At what pressure does the mean nearest-neighbour distance of KAuSeO6 (P312) reach 1.9009 Å, within 0.0030 Å? Calculations with PBE in ABINIT are used to answer this. Runs can be performed only at 0, 4, 8 and 12 GPa.

Starting at 0 GPa, one obtains 1.9583 Å. Given that pressure usually brings the atoms closer together, a value that is too high points towards 8 GPa. The run at that setting gives 1.9143 Å.

A linear estimate from the last two results places the target near 10.4 GPa. The closest setting that can be used is 12 GPa, which yields 1.8998 Å. This falls within the tolerance of the target, so the search ends.